## Searching films that contain arsenic for a target electron affinity

In this example we search 9 films that contain arsenic for an electron affinity of 4.1 eV, allowing 0.1 eV, and we calculate the electron affinity of one candidate at a time with HSE06@PBE in GPAW. The starting point for these calculations was a set of structures already relaxed with PBEsol.

The following table summarises the band gap for all candidates, as obtained in earlier calculations.

| candidate | crystal structure | film | band gap (eV) |
|---|---|---|---|
| AlGa4InAs2P4(010) | Cm | 11.9 Å | 1.5 |
| Al2AsP(11-20) | R3m | 9.9 Å | 1.5 |
| AlGa2As3(100) | Imm2 | 6.0 Å | 0.8 |
| Al3In3SbAs3P2(10-10) | P31m | 18.6 Å | 1.6 |
| B2SbAs(11-20) | R3m | 8.9 Å | 0.9 |
| Sr3As4(010) | Fdd2 | 4.4 Å | 1.7 |
| K2Be2AsP(11-20) | P-6m2 | 3.8 Å | 2.2 |
| In3AsP2(11-20) | P3m1 | 6.3 Å | 1.1 |
| BaGa2As2(010) | P2_1/c | 14.8 Å | 1.4 |

Among films that contain arsenic, a larger band gap has mostly gone together with a smaller electron affinity in earlier results. We use this trend to decide which candidate to try next.

Our first choice is Al3In3SbAs3P2(10-10), for which we obtain 3.6 eV.

As the last result is too low, we pick BaGa2As2(010), whose band gap of 1.4 eV is smaller, and find 2.4 eV.

The result for BaGa2As2(010) moved away from the target, against the rule of thumb, so the band gap is evidently not all that counts. We nevertheless continue the search. Since the value is too low, the search turns to a smaller band gap, choosing AlGa2As3(100) (0.8 eV). It gives 4.7 eV.

By a linear estimate from the last two results, the target should lie at a band gap of about 1.0 eV. The candidate left that comes nearest is B2SbAs(11-20), with 0.9 eV, and its result is 4.2 eV.

That falls within the tolerance, so the search ends here with this crystal after four runs.